For YCuO2 (R-3m), the question is which strain along [0001] under uniaxial stress gives a band gap of 2.45 eV, with a tolerance of 0.01 eV. The runs use PBE in CP2K. Calculations are available only at -0.5, 0, +0.5 and +1 %.

The first run, at 0 %, gives 2.54 eV.

The result lies above the target. Since one run cannot show the direction, a second one is made at -0.5 %. It yields 2.58 eV.

Drawing a straight line through the last two results puts the target near +1.12 %. The run is made at +1 %, the nearest available setting, and gives 2.45 eV.

The result is within the tolerance, and with that the search is complete after three runs.

The runs are listed here in the order in which they were made.

```
strain (%)  band gap (eV)
0                    2.54
-0.5                 2.58
1                    2.45
```